### Screening of crystals that contain oxygen for a target minimum direct gap

Sought: a crystal, out of 8 crystals that contain oxygen, whose minimum direct gap is within 0.060 eV of 1.019 eV. Method: PBEsol+D3. Program: GPAW. One candidate per run. The crystal structures were relaxed beforehand with r2SCAN. Each candidate is listed with its mean atomic mass, which is already known.

```
candidate    structure  mean atomic mass (u)
NaAgO           I4/mmm                 48.95
RbZn2BCl2O3        R32                 38.44
SnO2            P3_221                 50.24
RbAgO           I4/mmm                 69.78
Sr4Bi2O         I4/mmm                112.06
KAgO            I4/mmm                 54.32
CsAgO           I4/mmm                 85.59
LaLuMgO4          I4mm                 57.45
```

In earlier results for crystals that contain oxygen, mean atomic mass and minimum direct gap mostly move in opposite directions, with a higher mean atomic mass corresponding to a smaller minimum direct gap. Candidates are chosen accordingly.

First, NaAgO is calculated, giving 1.406 eV. Since the result exceeds the target, the search turns to LaLuMgO4, whose mean atomic mass is higher, at 57.45 u. Its result is 2.921 eV. For LaLuMgO4 the value departs from the target despite its mean atomic mass. Factors other than mean atomic mass play a role, and the search goes on. Since the result exceeds the target, the search turns to Sr4Bi2O, whose mean atomic mass is higher, at 112.06 u. Its result is 1.010 eV. This is within the tolerance of the target, so this crystal is the one sought.